**A wanted ionisation energy sought among films with (100) faces**

Calculations with r2SCAN in VASP are made for one candidate at a time, to find which of 15 films with (100) faces has an ionisation energy of 6.8 eV within 0.2 eV. Structures relaxed previously with PBEsol were used for these calculations. Earlier calculations give the following values of the band gap for the candidates.

```
candidate        crystal structure                    film  band gap (eV)
In2Te5(100)                   I4/m                  12.0 Å          1.217
TiO2(100)                   rutile                   6.9 Å          2.550
Al2In3P5(100)                I-4m2                   6.1 Å          0.616
BaIF(100)                   P4/nmm                   4.6 Å          4.764
AlH3(100)                     Pnnm                   8.1 Å          3.117
RbAuS(100)                    Cmcm                  16.5 Å          2.268
AgIO4(100)                   I-42m                  13.0 Å          0.385
Si5C(100)                    I-4m2         3.6 Å, H-capped          1.136
Zn6Te5Se(100)                   C2                  19.1 Å          2.002
Y3P3S2O10(100)                   –  10 Å, S at the surface          3.277
NbAlO4(100)                   C2/m                  11.6 Å          3.798
Rb2CdCl4(100)               I4/mmm                   7.8 Å          3.835
NaAlSi(100)                 P4/nmm                  12.3 Å          0.167
SiGeSn(100)                   C2/m        18.6 Å, H-capped          0.508
CdCu2GeSe4(100)              I-42m                  11.5 Å          0.959
```

The choice is guided by earlier results for films with (100) faces, in which those with a larger band gap mostly have a higher ionisation energy.

An ionisation energy of 5.8 eV is obtained for the first candidate, CdCu2GeSe4(100). The result falls short of the target, and a candidate with a larger band gap is therefore chosen, namely Zn6Te5Se(100) (2.002 eV). It yields 5.4 eV. For Zn6Te5Se(100), the value departs from the target against expectation. Evidently more than the band gap matters, and further candidates are calculated. As the value is too low, Y3P3S2O10(100) is calculated next, its band gap being larger at 3.277 eV. The result is 5.7 eV. This is too low, so a crystal with a larger band gap is taken next: BaIF(100), with 4.764 eV. It gives 6.7 eV. The target value of 6.8 eV is reached with this crystal, after four runs in total.